To find which of 10 crystals that contain selenium reached a formation energy of −0.4375 eV/atom, within 0.0200 eV/atom, candidates were calculated singly with PBE+D3(BJ) in GPAW. Previous calculations supplied the starting point, namely the volume per atom of each candidate, listed here.

\begin{tabular}{lr}
\hline
candidate & volume per atom (Å³) \\
\hline
SiSnSe2S2 (Pm) & 21.7 \\
ZrTeSe (R3m) & 26.8 \\
Sc2Sb2Te5Se (Cm) & 27.7 \\
Nb2Mo2SeS7 (P3m1) & 18.2 \\
Se8S (P1) & 24.0 \\
HfReSe2S2 (P-6m2) & 20.6 \\
TaNb3Se4S4 (P3m1) & 19.9 \\
Nb2Mo2Se7S (P3m1) & 20.1 \\
PtSnSe4 (P2/m) & 22.4 \\
W3MoTe2Se6 (P3m1) & 20.8 \\
\hline
\end{tabular}

The choice of candidates drew on a pattern seen earlier in crystals that contain selenium: where the volume per atom was larger, the formation energy was mostly higher as well. The search began with HfReSe2S2, which gave −0.7014 eV/atom. That was too low, so the next candidate had a larger volume per atom: PtSnSe4, with 22.4 Å³. It gave −0.3866 eV/atom. According to a linear estimate, the target corresponded to a volume per atom of about 22.1 Å³. The best match left was SiSnSe2S2, at 21.7 Å³, giving −0.4351 eV/atom. With that result, the search had found its crystal after three runs.